The target is a minimum direct gap of 2.72 eV for GeC (zinc blende), within 0.02 eV. I varied the strain along [111] under uniaxial stress and calculated each setting with GFN1-xTB in tblite. I can only run it at 0, +1.2, +2.4 and +3.6 %.

At 0 %, the first result is 3.02 eV.
Since the first run already used a setting at the end of the range, there was nowhere to go but back. Its value had been too high. I moved to +1.2 %. That run gives 2.89 eV.
The linear estimate from the last two runs is about +2.8 %. I used +2.4 %, the closest setting, and got 2.72 eV.
That is within the tolerance, so the search stops here.